We look for the biaxial strain in the (001) plane at which Ge2BiSbTe5 (Cm) has a band gap of 0.21 eV, within 0.01 eV, using r2SCAN in VASP 6.6.1. Keep in mind that runs can be done only at -2.25, -1.5, -0.75 and 0 %.

The first run, at −1.5 %, gives 0.25 eV.

We are above the target and cannot yet tell which way to move, so we run at −2.25 %. The result is 0.29 eV.

A straight line through the two latest results hits the target at about −0.75 %. The closest setting is −0.75 %, with a result of 0.21 eV.

That is close enough to the target of 0.21 eV, and the search stops.